Screening crystals that contain titanium for a target formation energy

Among 14 crystals that contain titanium, we look for a formation energy of -0.59 eV/atom, within 0.10 eV/atom, and run LDA in SIESTA 5.4.2 on one candidate at a time. Each candidate already has a calculated mean nearest-neighbour distance, shown in the table.

```
candidate	structure	mean nearest-neighbour distance (Å)
ZrHfTiSe6	R3	2.58
Ti2NiCu	P2_1/m	2.47
Ti2TeS3	P3m1	2.47
TiMoSe3S	P3m1	2.49
Hf2Ti2NbN5	Cm	2.13
Ti3Al2W3C4	P-3m1	2.20
TiZn2	cubic Laves	2.59
TiC	rock salt	2.13
MgTiO3	P4mm	1.87
TiMo3Se8	Pmm2	2.52
TiW	Fd-3m	2.71
TiW2Se6	R-3	2.53
Ti3IrSi4	Pm	2.46
Hf3TiO8	Cmmm	2.11
```

The search draws on earlier results for crystals that contain titanium, in which the formation energy is mostly higher where the mean nearest-neighbour distance is larger.

1. Ti2TeS3 comes first and gives -1.21 eV/atom.
2. Too low. The next candidate, TiZn2, has a larger mean nearest-neighbour distance (2.59 Å) and yields -0.27 eV/atom.
3. A linear estimate from the last two results suggests a mean nearest-neighbour distance of about 2.55 Å. Among those left, TiW2Se6 is nearest, at 2.53 Å. Its result is -0.58 eV/atom.

This crystal is the one the search looks for, so it ends here.